La2Al3Ga3Pd4 (P6/mmm): biaxial strain in the (10-10) plane required for a target density

The biaxial strain in the (10-10) plane is sought at which La2Al3Ga3Pd4 (P6/mmm) has a density of 7.53 g/cm³, within 0.01 g/cm³, using calculations with PBEsol in VASP. No settings other than -1, 0, +1 and +2 % were accessible to the calculations.

At 0 %, the first run yields 7.62 g/cm³. It is known that stretching a crystal usually lowers its density. As the current value is too high, the next run uses +1 % and gives 7.53 g/cm³. The search thus ends after two runs, the target of 7.53 g/cm³ being met within the tolerance.